Finding the biaxial strain in the (001) plane that gives Si2Ge4SnPb (I-4) a chosen in-plane stress

We look for the biaxial strain in the (001) plane that brings the in-plane stress of Si2Ge4SnPb (I-4) to 2.333 GPa within 0.200 GPa, using LDA in CP2K 2026.2. The set of possible settings consists of -2, -1, +1 and +2 % and nothing in between.

We begin with +1 %. The result is 1.173 GPa. The current result is too low. We use the fact that more stretching needs more tensile stress and choose +2 % as the next setting. This run gives 2.200 GPa. That is close enough to the target 2.333 GPa, and the search ends. It takes two runs in total.